For BAs (wurtzite), the question is which biaxial strain in the (0001) plane gives a volume per atom of 13.956 Å³ within 0.060 Å³. Each run is a PBEsol calculation in VASP. Calculations are available only at -2.4, -1.2, 0, +1.2 and +2.4 %.

The search begins at 0 % with a result of 13.613 Å³.

The value so far is too low. Since stretching a crystal usually gives it more volume, the next run uses +1.2 %, which gives 13.917 Å³.

The result meets the target of 13.956 Å³ within the tolerance. The search is complete.